We have 11 crystals of four elements. We look for one with an effective hole mass of 1.483 mₑ, within 0.040 mₑ. Each candidate is calculated separately with PW91, using GPAW. Structure relaxation was done earlier, with PBEsol.

The table lists the minimum direct gap for each candidate. These values come from earlier calculations.

```
candidate    structure  minimum direct gap (eV)
MgZrAl2O6         Imm2                     3.62
SrCaTi2O6         P4mm                     2.48
Mg3PbTe2Se2         Cm                     2.13
ScAl2BiO6          R32                     2.53
LaYAl2O6           R32                     4.64
SiPbB2O6           R-3                     4.78
YGa2InN4          P3m1                     0.83
Mg3Zn5SeS7        P3m1                     1.78
NaMgHI2           P2/m                     3.16
AlGaInP3          Imm2                     1.51
TaNbAg2O6           R3                     1.76
```

What do earlier results tell us? For crystals of four elements, the effective hole mass is mostly larger when the minimum direct gap is larger. We pick candidates with this in mind.

For AlGaInP3, the first candidate, we get 0.240 mₑ. The value falls short of the target. Next is SiPbB2O6, with a larger minimum direct gap, namely 4.78 eV. The calculation gives 1.457 mₑ. This crystal is the one we were looking for.